At which strain along [010] under uniaxial stress does the transverse strain of ZrGeO4 (P2_1/m) reach -0.050 %, within 0.010 %? This was determined by PBE calculations in GPAW 26.7.0. Runs can be carried out at -2, -1, +1 and +2 % and at no other settings.

A first calculation at -2 % gives a value of 0.150 %.

So far the value is too high. It is known that a crystal that is stretched in one direction usually shrinks across it. The search therefore continues with +1 %, and the result is -0.055 %. This result is close enough to the target, within the stated tolerance, and the search ends at this point.